We look for the biaxial strain in the (001) plane that brings the volume per atom of Fe (I4/mmm) to 10.70 Å³. A deviation of 0.01 Å³ is allowed. The method is PBE, in VASP. The choice of setting is limited to -1.5, -1, -0.5 and 0 %.

The calculation at 0 % comes first. It gives 10.76 Å³. So far the value is too high. Since stretching a crystal usually gives it more volume, we move to -1 %. The result is 10.63 Å³. The last two runs give a straight line. It reaches the target at about -0.46 %. We run at -0.5 %, the nearest setting, and get 10.70 Å³. This meets the target 10.70 Å³. No further runs are needed.